Which of 10 films that contain tin has a surface energy of 0.39 J/m², within 0.05 J/m², is determined by calculating the surface energy for one candidate at a time with PBE in Quantum ESPRESSO 7.5. Values of mean nearest-neighbour distance from earlier calculations are available for all candidates. They are given below.

| candidate | crystal structure | film | mean nearest-neighbour distance (Å) |
|---|---|---|---|
| LiSn(110) | P2/m | 5.4 Å | 2.905 |
| Sn2Pb3S5(010) | C2/m | 8.4 Å | 2.694 |
| Si6SnPb(11-20) | R3m | 8.2 Å | 2.455 |
| Mg2SiSnN4(100) | I-4 | 4.7 Å | 1.905 |
| Zr2NiPtSn2(11-20) | R3m | 6.7 Å | 2.630 |
| CuAuSn(001) | I4/mmm | 13.0 Å | 2.745 |
| PdSn2Pb2(100) | P2/c | 18.1 Å | 2.855 |
| CuAgAu2Sn2(100) | Immm | 6.0 Å | 2.729 |
| GeSnSe2(110) | Cmc2_1 | 8.3 Å | 2.632 |
| Sn5Sb(010) | Cm | 6.0 Å | 3.092 |

A trend is known from earlier results for films that contain tin: a larger mean nearest-neighbour distance mostly goes with a lower surface energy. It is applied here to guide the choice.

For Zr2NiPtSn2(11-20), the first candidate, a surface energy of 1.75 J/m² is obtained. A larger mean nearest-neighbour distance is sought because the last value is too high. The candidate Sn5Sb(010) (3.092 Å) is taken and gives 0.20 J/m². From a straight line through the two most recent points, a mean nearest-neighbour distance of about 3.035 Å is expected to meet the target. Among those left, LiSn(110) (2.905 Å) is nearest, and its result is 0.41 J/m². This crystal is therefore the one sought, and the search ends after three runs.